It is to be found which of 15 crystals that contain tin reaches a formation energy of -0.24 eV/atom to within 0.05 eV/atom. For this, PET-OMat-S calculations in UPET 0.3.1 are run on one candidate at a time.

The following table lists the mean nearest-neighbour distance of the candidates, taken from earlier calculations.

```
candidate   structure  mean nearest-neighbour distance (Å)
SnC7               Cm                                 1.54
Sn2PbC3          P3m1                                 2.21
Zn2GeSnAs4        I-4                                 2.51
CuPdSn8          C222                                 2.81
Sn3Pb5Se8        P2/m                                 3.05
GaCu4Ag2Sn       Amm2                                 2.62
Zn2SnTe2Se      P-3m1                                 2.88
Cd2Sn2AsP3         C2                                 2.57
Nb6InSn          Pm-3                                 2.73
Cu2ZnSnS4         I-4                                 2.34
SiSn3C4          P3m1                                 2.00
GeSnN2          I-42d                                 2.06
Mg6SnP           Amm2                                 2.84
In3Cu4Sn         Pmm2                                 2.63
Ag5AuSn2         Pmm2                                 2.96
```

For crystals that contain tin, it is known from earlier results that a larger mean nearest-neighbour distance mostly goes with a lower formation energy. Candidates are chosen with this in mind. A first calculation was made for Nb6InSn, giving -0.07 eV/atom. Since the result was too high, Zn2SnTe2Se was chosen next for its larger mean nearest-neighbour distance of 2.88 Å. A value of -0.26 eV/atom was obtained. The target of -0.24 eV/atom is met by this crystal, so the search is ended here.